The volume per atom of 13 crystals with the cubic Laves structure is calculated one by one with PBE (GPAW) until one reaches 14.02 Å³ within 0.90 Å³. Candidates with their known mean atomic mass:

| candidate | mean atomic mass (u) |
|---|---|
| HfMo2 | 123.5 |
| NaBi2 | 147.0 |
| LaAl2 | 64.3 |
| Au2Pb | 200.4 |
| SrRh2 | 97.8 |
| Zn2Pb | 112.7 |
| HfAl2 | 77.5 |
| ScIr2 | 143.1 |
| ScCo2 | 54.3 |
| KBi2 | 152.4 |
| RbBi2 | 167.8 |
| MgCd2 | 83.0 |
| CsBi2 | 183.6 |

For crystals with the cubic Laves structure, earlier results give a trend: where the mean atomic mass is higher, the volume per atom is mostly larger. The choice of candidates follows this. SrRh2 first. Result 19.59 Å³. Above target. The next candidate, HfAl2, has a lower mean atomic mass of 77.5 u and returns 17.42 Å³. Above target, so lower mean atomic mass next: LaAl2, mean atomic mass 64.3 u, gives 22.56 Å³. Against the heuristic: LaAl2 is further from the target. Mean atomic mass is not all that counts. Continuing. The next candidate is ScCo2, selected for its lower mean atomic mass of 54.3 u, since the previous value was too high. Its result is 13.68 Å³. This crystal fits. No further candidates checked.